# Biaxial strain in the (001) plane needed for a chosen volume per atom in FeNi (P4/mmm)

Goal: find the biaxial strain in the (001) plane that gives FeNi (P4/mmm) a volume per atom of 10.12 Å³, to within 0.02 Å³. Each run is an EAM calculation in LAMMPS. We can only run the calculations at -4.5, -3, -1.5 and 0 %.

Starting at −4.5 % yields 10.01 Å³. Because stretching a crystal usually gives it more volume, a result that is too low calls for a move toward −1.5 %. That run gives 10.24 Å³. A linear estimate from the last two runs points to about −3.1 %. We run the nearest setting, −3 %, and get 10.13 Å³. This is within the tolerance, so the search ends.